We want a crystal among 10 crystals that contain aluminium whose effective hole mass is 0.53 mₑ to within 0.03 mₑ. Each candidate is calculated separately with PBE+D3(BJ) in VASP 6.6.1.

From earlier calculations, the candidates have the following band gaps:

```
candidate	band gap (eV)
Al2Ga9InSe12 (P31m)	0.98
Al2GaB3As3N3 (P-62m)	0.53
AlCl3 (C2/m)	5.14
Al6Sb3As2P (Cm)	0.46
Al4SeS3 (P-3m1)	1.29
Al2PBr (R3m)	0.66
Al6Se5S (Cm)	1.17
Al2SeS (Cm)	1.26
AlGaInSe2S (Cm)	1.19
Al2AsPSe4S4 (P-4)	1.29
```

Earlier results for crystals that contain aluminium show that those with a larger band gap mostly have a larger effective hole mass. This guides the choice.

Al2AsPSe4S4 is calculated first and gives 0.91 mₑ. The value is too high. Moving to a smaller band gap, we take Al6Sb3As2P, whose band gap is 0.46 eV, and obtain 0.21 mₑ. By a linear estimate, the target corresponds to a band gap of about 0.84 eV. The next candidate is Al2Ga9InSe12, nearest at 0.98 eV, which gives 0.26 mₑ. To raise the value, the next choice has a larger band gap: Al2SeS, with 1.26 eV, giving 0.51 mₑ. This crystal is the one that was looked for, so the search ends after four runs.